# Adjusting biaxial strain in the (10-10) plane in Li2Mg3Au (P-3m1) until the in-plane stress matches the target

Question for this entry: at which biaxial strain in the (10-10) plane does the in-plane stress of Li2Mg3Au (P-3m1) come to 0.8 GPa (within 0.2 GPa)? I answer it with PBEsol runs in GPAW. For this, I am restricted to runs at -1.5, -0.75, +0.75 and +1.5 %.

I started at +1.5 % and got 1.4 GPa. Result is too high. From physics, more stretching needs more tensile stress. Next I ran −0.75 %, and it gave −0.8 GPa. Drawing a straight line through the last two points puts the target near +0.89 %. At +0.75 %, the nearest available, the result is 0.7 GPa. This is within tolerance, so the search ends after three runs.

Below is each run I described above, listed in the order of running.

| strain (%) | in-plane stress (GPa) |
|---|---|
| 1.5 | 1.4 |
| −0.75 | −0.8 |
| 0.75 | 0.7 |